Goal: a volume per atom of 8.463 Å³ (tolerance 0.010 Å³) for Fe2MoB4 (Immm), by adjusting the biaxial strain in the (100) plane. Method: PBE in VASP 6.6.1. My runs are restricted to a fixed set of settings, namely 0, +0.75, +1.5 and +2.25 %.

At 0 %, the first result was 8.298 Å³.

So far the result is too low. It is known that stretching a crystal usually gives it more volume. On that basis I continued with +0.75 %, which gave 8.377 Å³.

The linear estimate from the two latest runs is +1.57 %. Taking the nearest setting, +1.5 %, I obtained 8.459 Å³.

The result lies within the tolerance of the target, so no further runs are needed.